### TiO2 (P3_221): finding the biaxial strain in the (0001) plane that gives the wanted strain normal to the plane

The question here is which biaxial strain in the (0001) plane brings the strain normal to the plane of TiO2 (P3_221) to 1.09 %, within 0.20 %. I ran PET-OMAD-S in UPET to find it. The available runs cover -1.6, -0.8, +0.8 and +1.6 % and nothing in between.

Starting at +0.8 %, I obtain -1.06 %.

With the value too low, I used what is known from physics: a crystal that is stretched in a plane usually gets thinner across it. That pointed me to -0.8 %, and the run gave 1.05 %.

That is within the tolerance, so I ended the search here after two runs.